## The maximum zone-centre phonon frequency without LO shift across crystals that contain indium and how to locate a target value

Which of these 12 crystals that contain indium has a maximum zone-centre phonon frequency without LO shift of 465 cm⁻¹, within 20 cm⁻¹? We calculate the maximum zone-centre phonon frequency without LO shift with PET-MAD-S 1.6 in UPET, one candidate at a time.

The following table gives the volume per atom for each candidate, as obtained in earlier calculations.

\begin{tabular}{lr}
\hline
candidate & volume per atom (Å³) \\
\hline
Al2Ga5InP8 (Cm) & 20.98 \\
YSc2InP4 (I4/mmm) & 20.64 \\
ZrIn2F6 (C2/m) & 19.41 \\
In7Sb (P-6m2) & 26.56 \\
In3SbAs2 (P2/m) & 24.74 \\
Al3In2BN6 (Cm) & 11.16 \\
Y4AlGaIn4N10 (Pm) & 12.71 \\
AlIn2AsN4 (I-42m) & 13.96 \\
NaInICl (P4/mmm) & 34.41 \\
GaIn4P5 (R3m) & 24.62 \\
In2CN (P4/mmm) & 13.12 \\
NbInS2O2 (Cmmm) & 16.53 \\
\hline
\end{tabular}

Earlier results for crystals that contain indium show that those with a larger volume per atom mostly have a lower maximum zone-centre phonon frequency without LO shift. We use this to guide the choice. The first candidate is Al3In2BN6, and its maximum zone-centre phonon frequency without LO shift comes out as 865 cm⁻¹. Too high. We therefore choose GaIn4P5, with a larger volume per atom of 24.62 Å³, and obtain 364 cm⁻¹. Drawing a straight line through the two latest results, we expect the target at a volume per atom of about 21.91 Å³. We take Al2Ga5InP8, at 20.98 Å³, and obtain 453 cm⁻¹. This crystal meets the target of 465 cm⁻¹ within the tolerance, so it is the one we were looking for. The search took three runs.